This section searches 13 crystals of space group Cmce for one whose volume per atom is 15.31 Å³, within 0.40 Å³. Each candidate is calculated in turn with PBE+U in VASP.

The candidates are listed below together with their known mean atomic masses.

```
candidate	mean atomic mass (u)
Co2PdF6	37.6
Ca2CoF6	28.1
Eu3GaSn2Sb	126.4
Mg4V2O7	23.9
Gd2Al3Ge4	76.2
Eu2Pd5Ge4	102.4
Sr2FeF6	38.3
Mg4Fe2O7	24.7
Mn3Ni2O8	31.6
Mn3Fe2O8	31.1
Mn2Cd4O7	51.7
Mn2Co3O8	31.9
Cr2Fe3O8	30.7
```

Earlier results for crystals of space group Cmce show that those with a higher mean atomic mass mostly have a larger volume per atom. This guides the choice of the next candidate.

The first result is that of Mn3Ni2O8: 10.76 Å³. With the value too low, a candidate with a higher mean atomic mass follows. Sr2FeF6, whose mean atomic mass is 38.3 u, gives 15.89 Å³. According to a straight line through the last two results, a mean atomic mass of about 37.5 u should meet the target. The closest of the remaining crystals is Co2PdF6, with 37.6 u, which gives 12.51 Å³. For reference, the mean atomic mass sought lies in the interval from 37.6 u to 38.3 u, as follows from the results so far and the rule used to choose candidates. The untried candidates all lie outside this interval. The search therefore closes without a match, and the closest computed value is 15.89 Å³, for Sr2FeF6.